To find the biaxial strain in the (110) plane at which the density of HfZnF6 (Fm-3m) is 4.519 g/cm³, within 0.010 g/cm³, I ran a series of calculations with PET-OMat-S in UPET. I should add that I can only run the calculations at -3.6, -2.4, -1.2 and 0 % and at nothing in between.

At 0 %, the first calculation came out at 4.447 g/cm³.

The value so far was too low, and since stretching a crystal usually lowers its density, the next setting had to lie on the side that corrects this. I chose −1.2 %, which gave 4.499 g/cm³.

Going on in the same direction, to −3.6 %, seemed the natural next step, since the last one had not gone far enough. The result there was 4.607 g/cm³.

Because the target falls between the values at −3.6 % and −1.2 %, the obvious next setting was −2.4 %, which gave 4.552 g/cm³.

The search ended without a match. The target of 4.519 g/cm³ lies between the results for the neighbouring settings −2.4 % and −1.2 %, but neither comes within the tolerance. −1.2 % is the closer one, giving 4.499 g/cm³. Interpolating linearly between the two, the target would be reached at about −1.7 %.